Among 11 crystals of four elements, we look for one with a density of 5.40 g/cm³, within 0.20 g/cm³. The density is calculated with PBEsol using VASP 6.6.1, for one candidate after another.

The table below gives the known mean atomic mass of each candidate.

```
candidate            mean atomic mass (u)
Sc2AlGaS6 (Cm)                         38
BaSrNb2O6 (Fm-3m)                      51
Cd2HgSeS2 (Imm2)                       95
MgZnRh4O8 (F-43m)                      45
Hf3Si5Ge4C4 (Pm)                       63
Sr2MgTeO6 (C2/m)                       42
Ti2SiPb3O9 (P4/mmm)                    59
Y2Sc4GaN7 (I4mm)                       38
MnFeC2O6 (R-3)                         23
Ti2Al3IrRu4 (P4mm)                     77
Sr2MgMoO6 (I4/m)                       39
```

For crystals of four elements, a higher mean atomic mass has mostly gone together with a higher density in earlier results. We use this to decide which candidate to try.

1. We begin with Ti2Al3IrRu4. Its density comes out as 9.43 g/cm³.
2. Too high. Sc2AlGaS6, with a lower mean atomic mass of 38 u, comes next. It yields 3.27 g/cm³.
3. A straight line through the last two results puts the target at a mean atomic mass of about 51 u. Of the remaining candidates, BaSrNb2O6 comes nearest, with 51 u, and gives 6.35 g/cm³.
4. A linear estimate from the two most recent results suggests a mean atomic mass of roughly 47 u. The closest candidate left is MgZnRh4O8, at 45 u, which yields 6.78 g/cm³.
5. MgZnRh4O8 does not behave as the rule of thumb predicts, since its result moved away from the target. So other factors besides the mean atomic mass play a part, and the search continues. Being above the target, this result points to a lower mean atomic mass. Sr2MgMoO6, with 39 u, was therefore calculated next and gives 5.33 g/cm³.

That is close enough to 5.40 g/cm³, and the search ends with this crystal.